Among 15 crystals that contain titanium, you look for a transverse speed of sound of 4.138 km/s, with a tolerance of 0.100 km/s. The calculations run one by one in UPET with PET-OMAD-S. The table gives the mean atomic mass, already known, for every candidate.

```json
[
  {"candidate": "TiNbRu6", "structure": "P4/mmm", "mean atomic mass (u)": 93},
  {"candidate": "TiTaMo2", "structure": "P4/mmm", "mean atomic mass (u)": 105},
  {"candidate": "TiV2N", "structure": "P4/nmm", "mean atomic mass (u)": 41},
  {"candidate": "TiAg2WO6", "structure": "R3", "mean atomic mass (u)": 54},
  {"candidate": "TiAl3", "structure": "Cu3Au type", "mean atomic mass (u)": 32},
  {"candidate": "TiTa4Mo5", "structure": "P4/mmm", "mean atomic mass (u)": 125},
  {"candidate": "TiAl2", "structure": "Cmcm", "mean atomic mass (u)": 34},
  {"candidate": "ScTi2N3", "structure": "Immm", "mean atomic mass (u)": 30},
  {"candidate": "HfTiB4", "structure": "Immm", "mean atomic mass (u)": 45},
  {"candidate": "Ti4Fe2O", "structure": "C2/m", "mean atomic mass (u)": 46},
  {"candidate": "TiSi", "structure": "Cmmm", "mean atomic mass (u)": 38},
  {"candidate": "HfTi2SiC4", "structure": "P3m1", "mean atomic mass (u)": 44},
  {"candidate": "HfTiRuN3", "structure": "P3m1", "mean atomic mass (u)": 62},
  {"candidate": "TiZnCuAgS4", "structure": "I-4", "mean atomic mass (u)": 52},
  {"candidate": "TiTaN2", "structure": "P-6", "mean atomic mass (u)": 64}
]
```

Among crystals that contain titanium, those with a higher mean atomic mass mostly have a lower transverse speed of sound in earlier results, and this guides our choice.

TiAg2WO6 comes first, with a transverse speed of sound of 1.987 km/s. Since the value falls short of the target, ScTi2N3 comes next, with a lower mean atomic mass of 30 u. It gives 5.786 km/s. A straight line through the two latest results reaches the target at a mean atomic mass of about 40 u. The best match left is TiV2N (41 u), and it yields 3.471 km/s. A linear estimate from the last two results points to a mean atomic mass near 38 u. The closest remaining candidate is TiSi (38 u), which yields 3.346 km/s. The result for TiSi moves away from the target, against the rule of thumb, so the mean atomic mass is not all that counts. The search continues. To raise the value, you take TiAl3, with a lower mean atomic mass (32 u), and obtain 4.115 km/s. That matches the target of 4.138 km/s, and the search ends after five runs.